To identify a crystal with a Young's modulus of 260 GPa (tolerance 10 GPa) among 14 crystals that contain germanium, candidates were calculated sequentially with SevenNet-l3i5 in SevenNet.

Values of mean nearest-neighbour distance for each candidate, from earlier calculations, are listed below.

| candidate | structure | mean nearest-neighbour distance (Å) |
|---|---|---|
| Si2GeSn5 | Cm | 2.65 |
| NiIrGe | P4/nmm | 2.38 |
| GePb | zinc blende | 2.79 |
| HfGeSn2O8 | Immm | 1.99 |
| Ge3Sn4Pb | P3m1 | 2.71 |
| Pd4SiGe3 | Pm | 2.50 |
| GeSnO4 | Cmmm | 1.95 |
| W2SiGeO8 | Cmm2 | 1.89 |
| Pd3PtSiGe3 | Pm | 2.51 |
| TiVSi2Ge2 | P2 | 2.53 |
| Si2GeSnO8 | P2/m | 1.83 |
| Sc2GeTe2Se2 | R-3m | 2.68 |
| SrAlGaGe2O8 | P3 | 1.82 |
| SiGe | wurtzite | 2.42 |

The selection uses a trend from earlier results for crystals that contain germanium: where the mean nearest-neighbour distance is larger, the Young's modulus is mostly lower.

The first candidate is Si2GeSnO8. Its Young's modulus comes out as 349 GPa.

The result exceeds the target. The next candidate has a larger mean nearest-neighbour distance: HfGeSn2O8 (1.99 Å), which gives 227 GPa.

A straight line through the last two results puts the target at a mean nearest-neighbour distance of about 1.95 Å. Of the remaining candidates, GeSnO4 comes nearest (1.95 Å), and it gives 257 GPa.

This meets the target of 260 GPa, so the search ends with this crystal after three runs.